I looked for the biaxial strain in the (001) plane that brings the phonon-limited hole mobility at 300 K in the strained plane of GaB2PN2 (I-4m2) to 67 cm²/(V s), within 10 cm²/(V s), using PBEsol in Quantum ESPRESSO 7.5 and trying one setting after another. For the mobility, the bands were fitted to HSE06 in VASP, and the electron–phonon couplings come from a GGA in Quantum ESPRESSO. I should add that I can only run the calculations at 0, +1.2, +2.4 and +3.6 % and at nothing in between.

My starting point was 0 %, and the result there was 265 cm²/(V s). With the first run at the very end of the range and its value too high, there was just one direction left to go. +1.2 % came next and gave 208 cm²/(V s).

The last two runs, joined by a straight line, point to about +4.2 %. I ran the nearest setting available, +3.6 %, which came out at 72 cm²/(V s). Since this lies within the tolerance, the search was complete after three runs.

The runs I mentioned are gathered in the following table, in the same order as I ran them.

```
strain (%)  phonon-limited hole mobility at 300 K in the strained plane (cm²/(V s))
0                                                                               265
1.2                                                                             208
3.6                                                                              72
```